# TiAl3 (I4/mmm) and pressure: a step-by-step search for a wanted maximum zone-centre phonon frequency without LO shift

Our question is at what pressure the maximum zone-centre phonon frequency without LO shift of TiAl3 (I4/mmm) reaches 384.07 cm⁻¹, allowing a tolerance of 2.00 cm⁻¹. To answer it, we run calculations with PET-OMat-S in UPET. Only 0, 3, 6 and 9 GPa are available as settings for the runs, and any answer must be chosen from among them.

The first run is made at 0 GPa and gives a value of 339.88 cm⁻¹.
Since the first run sat at the edge of the available settings and its value was too low, all remaining candidates lie on one side. Of these, 3 GPa comes next, and it gives 357.04 cm⁻¹.
A straight line through the last two runs reaches the target at about 7.7 GPa. The nearest setting available is 9 GPa, and it gives 383.44 cm⁻¹.
This is close enough to 384.07 cm⁻¹ to count as a match, so no further runs are needed. In total we made three runs.

Before moving on, let us collect the runs we have just described in one table, keeping the order in which they were done.

| pressure (GPa) | max. phonon at Γ, no LO shift (cm⁻¹) |
|---|---|
| 0 | 339.88 |
| 3 | 357.04 |
| 9 | 383.44 |